The aim is to identify, among 13 films that contain thorium, one with a surface energy of 1.3 J/m² (within 0.1 J/m²), calculating candidates one after another with PET-OMat-S in UPET.

The mean nearest-neighbour distance of each candidate, known from earlier calculations, is listed in the following table.

| candidate | crystal structure | film | mean nearest-neighbour distance (Å) |
|---|---|---|---|
| ThN(001) | rock salt | 15.4 Å | 2.4970 |
| ThOs2Si2(100) | I4/mmm | 6.3 Å | 2.5342 |
| Th2CoN3(100) | Immm | 7.0 Å | 2.0910 |
| ThWB4(010) | Cmmm | 9.6 Å | 2.0435 |
| Th3Ge2(101) | P4/mbm | 5.5 Å | 2.8850 |
| ThNi(100) | Pnma | 13.9 Å | 2.7468 |
| Th3Na(111) | Cu3Au type | 14.3 Å | 3.4616 |
| ThRu2Ge2(100) | I4/mmm | 6.4 Å | 2.5810 |
| ThHg2(11-20) | P6_3/mmc | 7.2 Å | 3.0898 |
| ThBi2(100) | P4/nmm | 4.5 Å | 3.1372 |
| ThAu2Si2(100) | I4/mmm | 6.5 Å | 2.6111 |
| ThCd2(11-20) | P6/mmm | 10.0 Å | 3.0854 |
| ThSbTe(100) | P4/nmm | 10.9 Å | 3.1906 |

The choice of candidates was guided by earlier results for films that contain thorium, in which those with a larger mean nearest-neighbour distance mostly show a lower surface energy. The first candidate is Th3Na(111), with a calculated surface energy of 0.8 J/m². Since the value falls short, a candidate with a smaller mean nearest-neighbour distance comes next. That is ThCd2(11-20) (3.0854 Å), which gives 0.9 J/m². Below target. Next is ThNi(100), chosen for its smaller mean nearest-neighbour distance (2.7468 Å), with the result 1.4 J/m². The search thus ends with this crystal, which meets the target within the tolerance.